Which of 10 crystals of three elements has an elastic constant C11 of 264 GPa, within 10 GPa? To find out, the elastic constant C11 was calculated for one candidate after another with rev-vdW-DF2 in CP2K 2026.2.

For each of the candidates, the mean nearest-neighbour distance is known from previous calculations. These values are given below.

```
candidate         structure  mean nearest-neighbour distance (Å)
HfTeSe                 P3m1                               2.7558
GeSnS2                  R3m                               2.7135
TiMoN2               P4/mmm                               2.1421
SrHfO3     cubic perovskite                               2.2248
MoSeS                  P3m1                               2.4836
CdBi4Te7              P-3m1                               3.1204
SrSnO3     cubic perovskite                               2.2314
Sr2Bi2Se5             P-3m1                               3.0218
SnSiO4                F-43m                               1.6685
GeSb2Se4                R3m                               2.8123
```

Among crystals of three elements, previous results show that the elastic constant C11 is mostly lower where the mean nearest-neighbour distance is larger, so the choice was guided by the mean nearest-neighbour distance.

I began with GeSnS2, which gives 94 GPa.

The result falls short of the target, so TiMoN2 was chosen for its smaller mean nearest-neighbour distance (2.1421 Å). It gives 455 GPa.

The last two results give a linear estimate of about 2.4444 Å for the mean nearest-neighbour distance. Among those left, MoSeS comes nearest at 2.4836 Å, and its result is 160 GPa.

Based on a straight line through the last two results, the mean nearest-neighbour distance needed is about 2.3632 Å. The closest remaining candidate is SrSnO3 (2.2314 Å), giving 265 GPa.

Since this is within the tolerance, the search ended here with the crystal that was being looked for, having needed four runs.